The goal here is to find the strain along [100] under uniaxial stress at which SiGe (Cm) has a uniaxial stress of 2.1 GPa, within 0.4 GPa. We answer this with Tersoff, using LAMMPS. You may choose only among -3, -1.5, +1.5 and +3 %, since no other settings can be run.

A first calculation at +3 % yields 4.2 GPa.

To correct a value that is too high, we use the fact that more stretching needs more tensile stress. This leads to +1.5 %, and the run gives 2.1 GPa. Since this is close enough to 2.1 GPa, the search is complete.